Among 9 crystals of three elements, we seek one whose elastic constant C11 is 358 GPa within 10 GPa, calculating candidates one by one with HISS in the unnamed code.

Previous calculations provide the volume per atom for all of the candidates. These values are given below.

```
candidate                  volume per atom (Å³)
CaGeO3 (cubic perovskite)                 10.21
TaW2Mo (Heusler)                          16.07
Mg2Sc6N (Fm-3m)                           21.20
TiAlPt2 (P4/mmm)                          14.52
In3BN4 (P-43m)                            12.14
HfCdN2 (P3m1)                             13.46
InAgSe2 (R-3m)                            22.54
TiAlAg2 (P4/mmm)                          16.91
BaMgGa3 (I-4m2)                           23.62
```

Which candidate to try is decided with reference to crystals of three elements, for which earlier work shows that a larger volume per atom is mostly accompanied by a lower elastic constant C11.

For InAgSe2, the first crystal calculated, the elastic constant C11 is 114 GPa.

As the result falls short of the target, the next candidate should have a smaller volume per atom. TiAlPt2, with 14.52 Å³, yields 364 GPa.

The target of 358 GPa is matched to within the tolerance, and the search among the crystals stops here.